## Which of the crystals of space group Amm2 that contain tin meets a target volume per atom

Here we search 14 crystals of space group Amm2 that contain tin for a volume per atom of 18.6 Å³, to within 0.8 Å³. Each candidate is calculated in turn with PBEsol, using VASP 6.6.1. Each candidate's mean atomic mass is already available. Here they are.

```
candidate	mean atomic mass (u)
KSnI2Br	98.30
SnPbBiSbCl2O4	79.15
Ag2HgSnTe4	130.68
Au2SnCO	108.13
Ag5AuSn2	121.72
SrLaSn8	117.62
Ca2TiSnO6	34.27
Ba2TiSnO6	53.72
In5Ag3Sn3Sb	114.63
ZnSn5BiAsP2	100.48
Zr2GeSnO8	41.81
WSnO5	54.65
Ni2Pd4Sn3	99.91
NiCu4Au3Sn4	114.89
```

Previous results for crystals of space group Amm2 that contain tin point to a simple pattern. Where the mean atomic mass is higher, the volume per atom is mostly larger as well, and the search follows that.

First up is KSnI2Br, which gives 44.1 Å³. That is too high, so a crystal with a lower mean atomic mass is next: Ca2TiSnO6, whose mean atomic mass is 34.27 u. It gives 12.5 Å³. A straight line through the last two results puts the target at a mean atomic mass of about 46.63 u. Of the crystals left, Zr2GeSnO8 comes nearest, at 41.81 u, and gives 11.0 Å³. Contrary to the rule of thumb, Zr2GeSnO8 moved the result away from the target. Other factors besides mean atomic mass are at work, so the search continues. Since the value falls short, we turn to SnPbBiSbCl2O4, with a higher mean atomic mass of 79.15 u. The result is 18.4 Å³. That matches 18.6 Å³ closely enough, so this crystal is the one.